For ZnGeSeC (I2_12_12_1), the biaxial strain in the (100) plane is sought at which the mean nearest-neighbour distance equals 2.1096 Å to within 0.0010 Å. The calculations use PBEsol in GPAW 26.7.0. Runs can be carried out at the following settings only: 0, +1.5, +3 and +4.5 %.

At 0 %, the first calculation yields 2.1012 Å. It is known that stretching a crystal usually moves its atoms apart. With the current value too low, this points to +1.5 % as the next setting, which gives 2.1098 Å. Since this is within the tolerance, the search is closed, having taken two runs in total. An interpolation between the runs places the exact target of 2.1096 Å at about +1.47 %.